Target: mean nearest-neighbour distance = 2.409 Å ± 0.020 Å. Candidates: 13 crystals that contain phosphorus. Method: r2SCAN in VASP, one candidate per run. Values of mean atomic mass, already known for all candidates, are as follows.

<table>
<tr><th>candidate</th><th>structure</th><th>mean atomic mass (u)</th></tr>
<tr><td>In2AsP</td><td>Pmm2</td><td>83.9</td></tr>
<tr><td>Nb3AsP2</td><td>C2</td><td>69.3</td></tr>
<tr><td>Ga3InSbP3</td><td>Cm</td><td>67.3</td></tr>
<tr><td>TiVP2</td><td>Imm2</td><td>40.2</td></tr>
<tr><td>In5As2P3</td><td>R3m</td><td>81.7</td></tr>
<tr><td>AlBPN</td><td>Pmc2_1</td><td>20.7</td></tr>
<tr><td>ZnSiAsP</td><td>I2_12_12_1</td><td>49.8</td></tr>
<tr><td>Al2In4Sb3P3</td><td>Cm</td><td>81.0</td></tr>
<tr><td>In3As2P</td><td>C222</td><td>87.5</td></tr>
<tr><td>Sr2InPO6</td><td>P4/mmm</td><td>41.7</td></tr>
<tr><td>InP</td><td>zinc blende</td><td>72.9</td></tr>
<tr><td>Al4Ga2As3P3</td><td>Pm</td><td>47.1</td></tr>
<tr><td>Si5GeP8</td><td>Cc</td><td>32.9</td></tr>
</table>

The choice is guided by earlier results for crystals that contain phosphorus, in which a higher mean atomic mass was mostly accompanied by a larger mean nearest-neighbour distance. The first candidate is AlBPN, with a mean nearest-neighbour distance of 1.764 Å. Since the value lies below the target, Al2In4Sb3P3 is chosen for its higher mean atomic mass of 81.0 u. It yields 2.570 Å. From a straight line through the two latest results, the mean atomic mass sought is about 69.0 u, so Nb3AsP2, whose mean atomic mass of 69.3 u is nearest among those remaining, is calculated next. It gives 2.543 Å. Too high. Next: Ga3InSbP3, with a lower mean atomic mass (67.3 u). Result: 2.410 Å. With 2.410 Å, Ga3InSbP3 meets the target of 2.409 Å after four runs.